# Screening crystals of three elements for a given volume per atom

Among 9 crystals of three elements, we look for one with a volume per atom of 30.5 Å³, within 0.6 Å³. Each candidate is calculated in turn with r2SCAN in VASP 6.6.1. For every candidate, the mean atomic mass is known in advance:

```
candidate            mean atomic mass (u)
Zr5ZnPb3 (P6_3/mcm)                   127
ZrHfO4 (P2_1/c)                        56
Ga4SbAs3 (Pm)                          78
SrBi2S6 (P-31m)                        78
CuAg2Sn (P2_1/m)                       99
GaAgTe2 (I-42d)                       108
B3AsP2 (P3m1)                          28
MnCr3Ga2 (Amm2)                        58
Cu2AuSn (Pmmn)                        111
```

Previous work on crystals of three elements shows that their mean atomic masses and volumes per atom mostly increase together, which guides the selection.

1. The calculation for B3AsP2, the first candidate, gives 12.3 Å³.
2. The last value is too low. A higher mean atomic mass points to GaAgTe2, at 108 u, which gives 30.7 Å³.

That settles the search: this crystal is the one wanted.